This section looks among 11 crystals of space group P3m1 for one whose Young's modulus lies within 2 GPa of 149 GPa. Each candidate was calculated in turn with EAM in LAMMPS. Earlier calculations provide the following values of the mean nearest-neighbour distance for the candidates.

```
candidate   mean nearest-neighbour distance (Å)
FeCo3Pt2                                  2.528
CoNi2Cu2Pt                                2.513
Co3CuAg2                                  2.584
Co3Ni2Pd                                  2.504
CoNiPd                                    2.534
Co2CuAg                                   2.534
Fe2NiCu                                   2.531
NiCuPt                                    2.526
Al3CuPt                                   2.534
Co9Cu5                                    2.508
CoNiPd2                                   2.560
```

Earlier results for crystals of space group P3m1 show that those with a larger mean nearest-neighbour distance mostly have a lower Young's modulus, and I used this to guide the choice.

A first calculation for Co3CuAg2 gave 114 GPa. As the result was below the target, the next candidate needed a smaller mean nearest-neighbour distance. CoNiPd2, with 2.560 Å, gave 143 GPa. The value was too low. CoNiPd has a smaller mean nearest-neighbour distance (2.534 Å) and gave 150 GPa. This crystal is the one that was sought, and the search ended after three runs.